This section determines the thickness of a hydrogen-capped film with (110) faces at which SiC (zinc blende) attains an electron affinity of 2.205 eV, with a tolerance of 0.050 eV. All runs use HSE06@PBE in GPAW. The crystal structures had been relaxed beforehand with a different method, PBEsol. Calculations can be run only at the settings 4.6, 7.7, 10.8 and 13.9 Å.

A first calculation at 13.9 Å gives 3.083 eV.

The opening run sat at one end of the range of settings. Its value is too high. This leaves only the settings on one side. The search continues with 7.7 Å, which yields 2.715 eV.

A further step in the same direction is needed. The run at 4.6 Å gives 2.180 eV.

The result falls within the tolerance around the target. The search is complete after three runs.